**Finding the share of Si replaced by Sn that gives SiGe (zinc blende) the wanted mean nearest-neighbour distance**

So here's the problem: for SiGe (zinc blende), what share of Si replaced by Sn gives a mean nearest-neighbour distance of 2.6533 Å, to within 0.0100 Å? We'll work it out with SOGGA11 calculations in VASP 6.6.1. The set of possible runs is limited to 0, 25, 50, 75 and 100 %.

We start at 0 % and get 2.3976 Å.

So the opening run was at the edge of the range, and it gave too low a value. There is no room to go further out, which means every remaining candidate is on one side. We take 50 % next and get 2.4777 Å.

We moved in the right direction but fell short, so the next run is further on, at 75 %, giving 2.5097 Å.

That went the right way without reaching the target. Going further, to 100 %, gives 2.6516 Å.

This result is within the tolerance, which ends the search.